Our aim is a band gap of 3.151 eV for Li2TaNbO6 (R-3), within 0.008 eV. The setting to vary is the biaxial strain in the (0001) plane, and each run is an r2SCAN calculation in VASP 6.6.1. We took structures that had already been relaxed with PBE. Runs can be done at -1.5, 0, +1.5 and +3 %, but not at any setting in between or beyond.

Our starting point is 0 %, which gives 3.204 eV. We are above the target, and with only one run we cannot say which way to go. Trying −1.5 % gives 3.239 eV. Going this way did not help, so we try the other side at +1.5 % and get 3.153 eV. That meets the target of 3.151 eV. The search is complete after three runs.